Question: which of 9 crystals of space group Cmcm has a density of 8.13 g/cm³, within 0.20 g/cm³? The density is calculated for one candidate at a time, with PBE in VASP 6.6.1. Listed below is the mean atomic mass of every candidate, known in advance.

```
candidate,mean atomic mass (u)
Be,9.01
Si3C,24.07
Cd,112.41
Mg,24.30
MgC,18.16
YMg2CdSe,65.78
Au,196.97
BiTe3,147.94
SrMo,91.78
```

Earlier results for crystals of space group Cmcm show that those with a higher mean atomic mass mostly have a higher density. This guides the choice. First candidate: Si3C, with a density of 2.83 g/cm³. To bring the value up, SrMo is chosen (mean atomic mass 91.78 u, higher). Result: 5.09 g/cm³. A straight line through the last two results puts the target at a mean atomic mass of about 182.86 u. Nearest among those left is Au (196.97 u), which gives 18.18 g/cm³. By a straight-line estimate the target lies at a mean atomic mass of about 116.21 u. Next is Cd (112.41 u), the closest left: 8.08 g/cm³. This is the crystal that was looked for, so the search stops here.